The strain along [0001] under uniaxial stress at which Al3Ga2As2P3 (R3m) attains a specified band gap

At which strain along [0001] under uniaxial stress does the band gap of Al3Ga2As2P3 (R3m) reach 1.19 eV, within 0.01 eV? This is determined here through PBE+D3(BJ) calculations in CP2K. The crystal structures had been relaxed beforehand with PBE. The runs were restricted to 0, +0.75, +1.5 and +2.25 %, and no other settings can be evaluated.

At +2.25 %, the initial calculation yields 1.09 eV.

An extreme setting was used for the first run, and the resulting value fell short of the target. The remaining settings all lie on one side of it. Of these, +1.5 % came next and gave 1.13 eV.

Moving further in the same direction, the next run is made at +0.75 %, with the result 1.17 eV.

Because the previous step fell short, the search proceeds further, to 0 %. The value obtained is 1.19 eV.

The value is sufficiently close to the target of 1.19 eV, and the search is complete after four runs.